This entry searches 12 crystals of space group R-3m that contain sulfur for one with a mean nearest-neighbour distance of 2.3378 Å, allowing 0.0200 Å. I calculate candidates in turn with PBE+D3(BJ), using VASP. The mean atomic mass of each candidate is already known and is listed below.

| candidate | mean atomic mass (u) |
|---|---|
| Sc2Bi2S3 | 86 |
| As2S3 | 49 |
| S | 32 |
| Bi2Se2S | 122 |
| Ta2SiS2 | 91 |
| Sn2SeS3 | 69 |
| Bi2S3 | 103 |
| GaS | 51 |
| TaS2 | 82 |
| Y2Te2S | 93 |
| VS2 | 38 |
| NbS2 | 52 |

For crystals of space group R-3m that contain sulfur, those whose mean atomic mass is higher have mostly had a mean nearest-neighbour distance that is larger as well, according to earlier results. That guides which candidate comes next.

I start with Bi2S3, which gives 2.7774 Å. The result is above the target. I turn to a crystal with a lower mean atomic mass, VS2 (38 u), which gives 2.3318 Å. With this, the crystal that meets the target of 2.3378 Å is found, and the search ends.